Target: a band gap of 3.97 eV (tolerance 0.01 eV) for AlN (wurtzite), adjusted through the strain along [1-100] under uniaxial stress. Method: PBEsol, GPAW. Within this data set, the setting takes the values -1.2, 0, +1.2 and +2.4 % only.

The first run, at 0 %, gives 4.06 eV. This is above the target. A single run does not show which direction to take, so a second run was made at +2.4 %, giving 3.88 eV.

A straight line through the last two runs reaches the target at about +1.2 %. The nearest available setting is +1.2 %, which gives 3.97 eV. With this result inside the tolerance, the search is complete. It required three runs.

Table of all runs, in order of execution:

```
strain (%)  band gap (eV)
0                    4.06
2.4                  3.88
1.2                  3.97
```